For SiO2 (P4_12_12), the thickness of a film with (001) faces giving a minimum direct gap of 3.72 eV within 0.02 eV is sought through PBEsol calculations in VASP 6.6.1. The accessible settings are limited to 5.3, 7, 8.8 and 10.6 Å.

The first run, at 8.8 Å, gives 3.65 eV. The value falls short of the target. Since a single run gives no direction, we try 7 Å next, obtaining 3.58 eV.

Reversing direction, we run at 10.6 Å and obtain 3.71 eV. Since this matches the target of 3.72 eV within the tolerance, no further runs are needed.